## Setting the volume per atom of SiO2 (C2) through the biaxial strain in the (001) plane

Take SiO2 (C2). We change its biaxial strain in the (001) plane until the volume per atom is 17.78 Å³, within 0.03 Å³. The calculations are PBE, done in CP2K. The catch is that runs exist for 0, +1, +2 and +3 % and for nothing in between.

First try: 0 %. That gives 17.27 Å³. The value came out too low. What we know is that stretching a crystal usually gives it more volume. So +2 % is the sensible next step. It gives 17.59 Å³. From a straight line through the last two runs, the target sits at roughly +3.2 %. Running at +3 %, the closest option, gives 17.77 Å³. This is close enough to 17.78 Å³. We are done, after three runs.